**Finding a wanted change in volume per atom among tin-doped crystals that contain phosphorus**

Which of 11 tin-doped crystals that contain phosphorus has a change in volume per atom of 2.4 %, within 0.2 %? I calculate the change in volume per atom with HSE06 in the unnamed plane-wave code, one candidate at a time.

For each candidate, the distance to the site's neighbours is known from earlier calculations and is given here.

| candidate | crystal structure | defect | mean distance to neighbours (Å) |
|---|---|---|---|
| BP | wurtzite | Sn-doped, cell of 72 atoms | 2.331 |
| Na2Ge3P3 | C2/m | Sn-doped, cell of 48 atoms | 2.718 |
| Sc2BiP | P6_3/mmc | Sn-doped, cell of 32 atoms | 3.002 |
| MoP | WC type | Sn-doped, cell of 36 atoms | 2.591 |
| Na3InP2O8 | C2/m | Sn-doped, cell of 56 atoms | 1.927 |
| Ti2SbP | P6_3/mmc | Sn-doped, cell of 32 atoms | 2.826 |
| CuPN2 | I-42d | Sn-doped, cell of 40 atoms | 1.993 |
| Sr2ZnBiP | P2_1/m | Sn-doped, cell of 30 atoms | 2.662 |
| AlP | NiAs type | Sn-doped, cell of 72 atoms | 2.613 |
| Al4Ga2P3N3 | P3m1 | Sn-doped, cell of 48 atoms | 2.421 |
| Zn2PN3 | Cmc2_1 | Sn-doped, cell of 36 atoms | 2.001 |

Within tin-doped crystals that contain phosphorus, the earlier data show that a larger distance to the site's neighbours usually means a smaller change in volume per atom. This guides which crystal I look at next.

For Sn-doped Zn2PN3, the first crystal I calculate, the result is 4.2 %. That is too high, so I turn to a crystal with a larger distance to the site's neighbours: Sn-doped Al4Ga2P3N3, whose distance to the site's neighbours is 2.421 Å. It gives 1.1 %. If I draw a straight line through the last two results, the target falls at a distance to the site's neighbours of about 2.245 Å. The closest remaining candidate is Sn-doped BP, at 2.331 Å, and it yields 2.5 %. The result for Sn-doped BP, 2.5 %, lies within the tolerance, so I stop here.